## Picking one of the crystals of four elements by its longitudinal speed of sound

Here is our question. Which of 13 crystals of four elements has a longitudinal speed of sound of 4.146 km/s, within 0.200 km/s? We calculate the longitudinal speed of sound for one candidate at a time, using PET-MAD-S 1.6 in UPET. Here is a table of the mean nearest-neighbour distance for all candidates. The values come from earlier calculations.

| candidate | structure | mean nearest-neighbour distance (Å) |
|---|---|---|
| ZnHg2Te2Se | Imm2 | 2.68 |
| Al2GaInSb4 | Amm2 | 2.69 |
| Zr5HfCN5 | Cm | 2.28 |
| ZrTiSi2Ge2 | C2 | 2.64 |
| Al3Ga2AsP4 | R3m | 2.37 |
| Sn2Pb2SeS3 | P4/mmm | 2.97 |
| Cs2Pb2I3Br3 | Pmc2_1 | 3.23 |
| Nb2VCN2 | C2 | 2.17 |
| Zr2VCN2 | P3m1 | 2.20 |
| Pd4Sb4TeSe3 | R3 | 2.66 |
| Cs2Pb2Br3Cl3 | Pmmm | 3.12 |
| Mg2VBO6 | R3 | 1.64 |
| Zr2HfW3N6 | P3 | 2.10 |

Here is a useful pattern from earlier results. Among crystals of four elements, the longitudinal speed of sound is mostly lower when the mean nearest-neighbour distance is larger. This guides the search.

Our first choice is Zr2VCN2. For it we obtain 7.981 km/s. This result is too high. So we pick a crystal with a larger mean nearest-neighbour distance. We choose Sn2Pb2SeS3, whose mean nearest-neighbour distance is 2.97 Å. It gives 3.729 km/s. The value lies below the target. The next candidate should have a smaller mean nearest-neighbour distance. Al2GaInSb4 has 2.69 Å, and it gives 4.023 km/s. Here we have found the crystal we were looking for. No more candidates need checking.